Using PET-OMat-S in UPET 0.3.1, we search for the biaxial strain in the (100) plane at which the density of Hf2TiNbC4 (C2/m) equals 9.51 g/cm³ within 0.02 g/cm³. Keep in mind that runs exist for -1.6, -0.8, 0, +0.8 and +1.6 % only.

Our first run is at 0 %. The result is 9.71 g/cm³. We move to +0.8 %, since the value so far is too high and stretching a crystal usually lowers its density. This run gives 9.61 g/cm³. Drawing a straight line through the last two results, we expect the target at about +1.60 %. We run at the closest available setting, +1.6 %, and get 9.51 g/cm³. We are within the tolerance now, so the search stops here after three runs.